The search seeks, among 10 crystals of 5 elements, one with a longitudinal speed of sound of 5.98 km/s to within 0.10 km/s, calculating each candidate in turn with SevenNet-0 in SevenNet. Earlier calculations give the following mean nearest-neighbour distances for the candidates.

\begin{tabular}{lrr}
\hline
candidate & structure & mean nearest-neighbour distance (Å) \\
\hline
BaNaHfNbO6 & F-43m & 2.21 \\
Ba2ZrHfSO5 & Imma & 2.30 \\
Ba2SrCaAg4Bi4 & C2/m & 3.07 \\
CsRbPdIBr5 & Imm2 & 2.83 \\
K2Li8TaNbO10 & P1 & 2.02 \\
Ba2CaNb4PbO12 & I4/mmm & 2.22 \\
Ba4ZrTi2SnO12 & Pmm2 & 2.14 \\
Ag2HgGeSe2S2 & Fmm2 & 2.43 \\
Li8H6BrClO6 & Pm & 1.47 \\
Li2MgSnSe2S2 & Pc & 2.47 \\
\hline
\end{tabular}

Among crystals of 5 elements, a larger mean nearest-neighbour distance has mostly gone with a lower longitudinal speed of sound in earlier results. The choice of candidates follows this rule.

For Li2MgSnSe2S2, the first candidate, the longitudinal speed of sound comes out as 3.85 km/s. Too low, so the search turns to a smaller mean nearest-neighbour distance, choosing Ba4ZrTi2SnO12 (2.14 Å), which gives 5.97 km/s. This crystal meets the criterion, and the search concludes after two runs.